**Among crystals that contain phosphorus: a crystal with a target minimum direct gap**

The search is among 10 crystals that contain phosphorus. The target is a minimum direct gap of 2.055 eV, within 0.060 eV. Calculations are made singly, with rev-vdW-DF2 in CP2K. For the structures, an earlier relaxation with PBE was used.

The candidates are listed below, with their known mean atomic mass.

| candidate | structure | mean atomic mass (u) |
|---|---|---|
| Na3Bi2PS6 | P-3m1 | 59 |
| KPS3 | C2/m | 33 |
| Ga2In3AsP4 | R3m | 68 |
| NaPS3 | C2/m | 30 |
| AlIn2AsP2 | Imm2 | 66 |
| RuP2 | Pnnm | 54 |
| RuP4 | P-1 | 45 |
| Ga4P3N | P-4m2 | 48 |
| InPS3 | Immm | 48 |
| Li3Bi2PS6 | P-3m1 | 55 |

The choice is guided by earlier results for crystals that contain phosphorus. In these, a higher mean atomic mass mostly went with a smaller minimum direct gap. The first choice is RuP4, with a result of 1.290 eV. The value is too low. The next candidate, NaPS3, has a lower mean atomic mass (30 u). For it, 2.073 eV is obtained. The target of 2.055 eV is met by this crystal. The search stops here.